Calculations with PBE, carried out in GPAW, were used to determine the share of Cl replaced by Br at which the band gap of AuCl (I4_1/amd) equals 1.867 eV within 0.006 eV. The geometries used here were obtained from an earlier relaxation with PBEsol. Results exist for the settings 0, 25, 50, 75 and 100 % only. Intermediate settings were not computed.

A first calculation at 50 % gives 1.898 eV. Being too high, the result calls for a second run. With no direction known from one run, 25 % is chosen, giving 1.867 eV. This is within the tolerance, and the search ends here.